Goal: an effective hole mass of 0.247 mₑ ± 0.040 mₑ among 13 crystals that contain zinc. Candidates are calculated one by one (PBE, the unnamed code).

Known minimum direct gaps of the candidates, from earlier calculations:

```
candidate            minimum direct gap (eV)
Zn2Al2CdO6 (R3m)                        0.75
Mg4ZnO5 (R-3m)                          3.25
Zn4SiGe3N8 (P1)                         1.84
Zn3CdSeS3 (Cm)                          1.45
Zn6GeO7 (C2/m)                          1.57
MgZn2Se3 (Pmm2)                         1.51
Mg2ZnCd3Se5S (P3m1)                     0.91
ZnPb2Se2S (I-4m2)                       1.02
Zn3CdO4 (Pm)                            0.34
ZnBe3TeSe2S (Cm)                        1.75
Zn6TeSe4S (P3m1)                        0.34
ZnHg2Se3 (C2)                           1.05
ZnHg2S3 (C2)                            1.61
```

Among crystals that contain zinc, a larger minimum direct gap has mostly gone with a larger effective hole mass in earlier results, and the choice follows this. The first candidate is MgZn2Se3, with an effective hole mass of 0.311 mₑ. Too high, hence Zn3CdSeS3, with minimum direct gap 1.45 eV, which is smaller. It gives 0.356 mₑ. Zn3CdSeS3 contradicts the rule of thumb, moving away from the target. The minimum direct gap is not all that counts, and the search goes on. To come down, the search turns to a smaller minimum direct gap: ZnHg2Se3 (minimum direct gap 1.05 eV) yields 1.059 mₑ. ZnHg2Se3 moves away from the target, so minimum direct gap is not the only factor. Continuing. To come down, the search turns to a smaller minimum direct gap: Zn3CdO4 (minimum direct gap 0.34 eV) yields 0.250 mₑ. This is the crystal sought. The search took four runs.